Target: a product of resistivity and mean free path of 10.008 ×10⁻¹⁶ Ω m² (within 0.020 ×10⁻¹⁶ Ω m²) for Al2Au (antifluorite). The pressure is varied and each setting is calculated with r2SCAN in the unnamed plane-wave code. The answer is limited to the computed settings, which are 0, 2.5, 5, 7.5 and 10 GPa.

At 0 GPa, the starting point, the result is 10.210 ×10⁻¹⁶ Ω m². Because the first run, at the end of the range, gave too high a value, all remaining candidates lie on one side. The next is 5 GPa, with a result of 10.001 ×10⁻¹⁶ Ω m². This value is close enough to 10.008 ×10⁻¹⁶ Ω m², so no further runs are needed. Total: two runs.